## Searching crystals that contain bismuth for a chosen formation energy

One by one, 12 crystals that contain bismuth are calculated with PBEsol in GPAW, with the goal of finding a formation energy of -2.48 eV/atom within 0.08 eV/atom.

The mean nearest-neighbour distance of every candidate is already known from earlier calculations and is collected below.

```
candidate	mean nearest-neighbour distance (Å)
Bi3Se2S (P-3m1)	2.97
PdBi2 (P31m)	2.78
NbBiO4 (Cmmm)	2.03
FePb2BiO6 (P4/mmm)	2.11
Pt2Bi3P (P2_1)	2.57
InCoAuBi (Pmn2_1)	2.64
TiAl2BiO6 (R3)	1.95
Al5In3Bi2Sb4P2 (Cm)	2.57
AlFeBi2S6 (R3)	2.44
GaBi (P4/nmm)	2.95
RuBiO3 (cubic perovskite)	2.12
BaMgBiCl (P4/nmm)	2.73
```

Earlier results for crystals that contain bismuth show that those with a larger mean nearest-neighbour distance mostly have a higher formation energy. This trend guides the choice among the candidates. A first calculation on Pt2Bi3P yields -0.25 eV/atom. Being above the target, this result leads us to TiAl2BiO6, which has a smaller mean nearest-neighbour distance of 1.95 Å. The calculation returns -2.45 eV/atom. Since this result falls within the tolerance, this is the crystal that was sought, found after two runs.